**Which of the crystals that contain titanium meets a target longitudinal speed of sound**

Here the question is which of 12 crystals that contain titanium reaches a longitudinal speed of sound of 7.0 km/s, within 0.1 km/s. We answer it by calculating one candidate after another with PET-MAD-S 1.6 in UPET 0.3.1. Earlier calculations give the mean nearest-neighbour distance of each candidate, as the table below lists.

| candidate | structure | mean nearest-neighbour distance (Å) |
|---|---|---|
| Zr3TiN2 | Pm | 2.20 |
| Ti2PtMoSi4 | Pm | 2.47 |
| Ti2WMoC4 | C2/m | 2.16 |
| TiSi4C5 | R3m | 1.90 |
| ZrTi3Si4 | Cc | 2.49 |
| TiTaAl3Ag | Amm2 | 2.74 |
| Ti4AlSiN2 | P-6m2 | 2.25 |
| Ti2WMoSi4Ge4 | C2 | 2.56 |
| HfTi2NbN4 | P2/m | 2.15 |
| Ti4Al3 | P6/mmm | 2.56 |
| TiNb2CN2 | I4/mmm | 2.13 |
| HfTi2TaN4 | Pmm2 | 2.16 |

Earlier results for crystals that contain titanium show that those with a larger mean nearest-neighbour distance mostly have a lower longitudinal speed of sound, and this guides the choice of the next candidate.

The search starts with Zr3TiN2, whose longitudinal speed of sound comes out at 6.6 km/s. The result falls short of the target. We turn to a crystal with a smaller mean nearest-neighbour distance, HfTi2NbN4 with 2.15 Å, and obtain 7.0 km/s. This crystal fits the target of 7.0 km/s, and the search concludes after two runs in total.